Finding the thickness of a film with (10-10) faces at which CdSe (wurtzite) has the wanted band gap

We want to find the thickness of a film with (10-10) faces at which the band gap of CdSe (wurtzite) comes to 1.325 eV, to within 0.030 eV, using PBE calculations in VASP 6.6.1. The available settings are 3.8, 7.6, 11.4 and 15.2 Å, and any answer must come from this list.

At 15.2 Å, the starting point, the result is 1.005 eV.
The first run already used the setting at the end of the range, and its value came out too low. Only settings on one side remain, so the next run used 7.6 Å, which gave 1.329 eV.
The value is within the tolerance, and we stopped the search at this point, after two runs in total.